Sought is a crystal among 10 crystals of space group P6_3/mmc whose mean nearest-neighbour distance is 2.627 Å (within 0.040 Å). Candidates are calculated one after the other with PBEsol, using VASP 6.6.1.

The candidates are listed with their known mean atomic mass.

```
candidate,mean atomic mass (u)
BaVS3,56.9
TiHgN2,69.1
Ti4SiN3,32.7
MgAgBO3,31.8
CrCoSi,46.3
CuHg3,166.3
GaGeN2,42.6
KCuAs,59.2
BaPbO3,78.5
Na2Pt,80.4
```

Previous calculations on crystals of space group P6_3/mmc mostly show a larger mean nearest-neighbour distance for those with a higher mean atomic mass. The search was guided accordingly.

First, KCuAs is tried, giving 2.714 Å.

With the result above the target, CrCoSi is calculated next, as its mean atomic mass of 46.3 u is lower. This yields 2.339 Å.

The linear estimate from the last two results is a mean atomic mass of about 56.2 u. The remaining candidate nearest to that is BaVS3, at 56.9 u, and it gave 2.539 Å.

Search outcome: no match. According to the guiding rule and the values computed so far, the wanted crystal should have a mean atomic mass in the range 56.9 u to 59.2 u. No candidate left untested falls within this range. The closest value, 2.714 Å, was given by KCuAs.